At what biaxial strain in the (0001) plane does the minimum direct gap of Si3H (P-3m1) come to 1.46 eV, within 0.03 eV? Calculations with rev-vdW-DF2 in VASP answer this. The available settings are limited to -2, -1, 0, +1 and +2 %.

At 0 %, the first calculation yields 1.37 eV.
The result falls short of the target, but one point alone gives no direction. A second run at +2 % yields 1.05 eV.
The last two runs, joined by a straight line, put the target at roughly -0.6 %. At -1 %, the closest setting to that, the result is 1.52 eV.
The search ends without a match. The target of 1.46 eV falls between the results of the neighbouring settings -1 % and 0 %, yet both miss it by more than the tolerance. Of the two, -1 % comes closest with 1.52 eV. Drawing a straight line between them puts the target at about -0.6 %.